## Screening crystals of space group Cm for a target minimum direct gap

Among 13 crystals of space group Cm, we search for one with a minimum direct gap of 0.671 eV within 0.070 eV, calculating each candidate separately with PBEsol in FLEUR. All geometries come from an earlier relaxation with PBE. The mean atomic mass of each candidate is already known and listed below.

| candidate | mean atomic mass (u) |
|---|---|
| MgSn5O6 | 59.49 |
| Y5GaN6 | 49.86 |
| Y2ScInN4 | 49.20 |
| CdPb4Te2Se3 | 143.33 |
| AlGa2InO6 | 37.72 |
| Y2GaInN4 | 52.30 |
| Ga5InN6 | 45.62 |
| SiGeN2O | 28.95 |
| Hf2Pt2SeS7 | 87.54 |
| ScGa5N6 | 39.80 |
| Pt2Sn2SeS7 | 77.58 |
| AlIn3O6 | 46.74 |
| YScGa4N6 | 41.40 |

To guide the choice, we use a trend from earlier results for crystals of space group Cm: those with a higher mean atomic mass mostly have a smaller minimum direct gap.

For Ga5InN6, the first candidate, the result is 1.057 eV. Too high, then. Next is MgSn5O6, whose mean atomic mass of 59.49 u is higher, and it yields 1.623 eV. Here the rule of thumb fails: MgSn5O6 lies further from the target, so more than mean atomic mass matters. The search proceeds. To bring the result down, the search picks a crystal with a higher mean atomic mass: Hf2Pt2SeS7 (87.54 u). It gives 0.769 eV. To bring the value down, CdPb4Te2Se3 is calculated (mean atomic mass 143.33 u, higher): 0.627 eV. This is the crystal we were looking for, so the search ends.